The biaxial strain in the (001) plane at which Ga2TeS2 (I4_1md) reaches a target volume per atom

The aim here is to find the biaxial strain in the (001) plane that gives Ga2TeS2 (I4_1md) a volume per atom of 24.5 Å³ within 0.1 Å³. All calculations were done with PBEsol in GPAW. Only -3.6, -2.4, -1.2 and 0 % can be used as settings.

I started at 0 %, which gives 25.4 Å³. The value so far is too high. Since stretching a crystal usually gives it more volume, I moved to −1.2 %, which gave 25.0 Å³. A straight line through the last two runs reaches the target at about −2.7 %. The nearest available setting is −2.4 %, which gives 24.5 Å³. That is close enough to the target of 24.5 Å³, and no further runs were needed.